## Finding the pressure that gives LiAl (Fd-3m) a chosen density

What pressure gives LiAl (Fd-3m) a density of 1.922 g/cm³, within 0.010 g/cm³? LDA calculations in GPAW provide the answer. Calculations are available only at 0, 2.5, 5 and 7.5 GPa.

At 0 GPa, the first run gives 1.837 g/cm³. The value so far is too low. Since pressure raises the density, the next setting is 2.5 GPa, which gives 1.919 g/cm³. That lies close enough to the target of 1.922 g/cm³, and the search stops here.